We ask at which pressure the entropy at 298 K of TiAlCu2 (Heusler) reaches 27.08 J/(K·mol of atoms), within 0.20 J/(K·mol of atoms), and answer this with calculations using PBEsol in VASP. We restrict the runs to 0, 4, 8 and 16 GPa, and no intermediate settings are computed.

The first run, at 0 GPa, gives 30.33 J/(K·mol of atoms). With the first run at the edge of the range and its value too high, every remaining candidate lies on one side. The search turns to 8 GPa and obtains 28.44 J/(K·mol of atoms). The linear estimate from the last two runs points to about 13.8 GPa. We run the nearest available setting, 16 GPa, and obtain 26.98 J/(K·mol of atoms). The value now falls within the tolerance, which ends the search after three runs.